**Searching crystals that contain hafnium for a target Young's modulus**

This search covers 10 crystals that contain hafnium. The goal is a Young's modulus of 252.5 GPa within 10.0 GPa, and we calculate candidates one at a time using PBEsol in VASP.

Below is the volume per atom of each candidate, as found in earlier calculations.

<table>
<tr><th>candidate</th><th>structure</th><th>volume per atom (Å³)</th></tr>
<tr><td>Zr2Hf3N5</td><td>Immm</td><td>11.518</td></tr>
<tr><td>HfTiAsC</td><td>P4/mmm</td><td>15.021</td></tr>
<tr><td>HfGeTe</td><td>P4/nmm</td><td>20.679</td></tr>
<tr><td>HfPdPb</td><td>half-Heusler</td><td>21.451</td></tr>
<tr><td>HfWN2O2</td><td>Pc</td><td>10.719</td></tr>
<tr><td>HfTiNi2Sn2</td><td>P-4m2</td><td>17.621</td></tr>
<tr><td>HfVCN</td><td>P4/mmm</td><td>10.437</td></tr>
<tr><td>HfTiPb2O6</td><td>R3m</td><td>13.105</td></tr>
<tr><td>HfTa3C4</td><td>P-43m</td><td>14.169</td></tr>
<tr><td>ZrHfS4</td><td>I-4m2</td><td>22.743</td></tr>
</table>

In earlier results for crystals that contain hafnium, the ones whose volume per atom is larger mostly have a Young's modulus that is lower, so the volume per atom is a useful guide here.

We start with HfGeTe, which gives a Young's modulus of 167.0 GPa. Too low a value calls for a smaller volume per atom. The candidate HfTiNi2Sn2, with 17.621 Å³, is calculated next and gives 197.7 GPa. From a straight line through the last two results, the target lies at a volume per atom of about 12.162 Å³. The best match left is Zr2Hf3N5, with 11.518 Å³, and it gives 416.6 GPa. Following a straight line through the two latest results, we aim for a volume per atom of about 16.093 Å³. That points to HfTiAsC (15.021 Å³), which gives 259.3 GPa. So this is the one, and no further candidates need checking.